### BaSrPt2O6 (P-6m2): setting the mean nearest-neighbour distance by pressure

Sought here is the pressure that gives BaSrPt2O6 (P-6m2) a mean nearest-neighbour distance of 2.2002 Å within 0.0010 Å. The values come from MACE-MPA-0+D3(BJ) in MACE. At settings other than 0, 2.5, 5 and 7.5 GPa, no runs can be done.

With 7.5 GPa as the starting point, the value is 2.1756 Å. So far the result is too low. Because pressure usually brings the atoms closer together, the search turns to 2.5 GPa. The run there gives 2.1909 Å.

By a linear estimate, the target lies at about −0.5 GPa. Running at the nearest setting, 0 GPa, yields 2.2003 Å. This falls within the tolerance, so the search for 2.2002 Å ends with three runs.